### Finding the share of Ca replaced by Sr that gives Ca4Al6O13 (I-43m) a desired formation energy

This section seeks the share of Ca replaced by Sr at which Ca4Al6O13 (I-43m) attains a formation energy of −3.0465 eV/atom, to within 0.0009 eV/atom, using SevenNet-l3i5 as implemented in SevenNet. Calculations are available only at 0, 25, 50, 75 and 100 %, so the answer can be given only in terms of these settings.

A first calculation at 25 % gives a value of −3.0390 eV/atom. Since the result is too high and the direction of change is not yet known, a second run is carried out at 50 %, which yields −3.0335 eV/atom. This moved the value away from the target, and the search therefore turns to the other side, at 0 %, which yields −3.0464 eV/atom. This lies within the tolerance of the target, and the search therefore ends here.